The objective was a volume per atom of 25.5 Å³ (tolerance 0.1 Å³) for AlGa4InAs6 (Cm), adjusted through the biaxial strain in the (001) plane. Runs were done in MACE 0.3.16 with MACE-MPA-0. Only the settings 0, +1.2, +2.4 and +3.6 % were available for runs.

The search started at 0 %, which gave 24.6 Å³.

It was known that stretching a crystal usually gives it more volume. As the current value was too low, the search moved to +1.2 %, which gave 25.0 Å³.

By linear estimate from the two latest runs, the target lay near +2.7 %. The next run used +2.4 % and gave 25.5 Å³.

The tolerance was met, and the search ended here.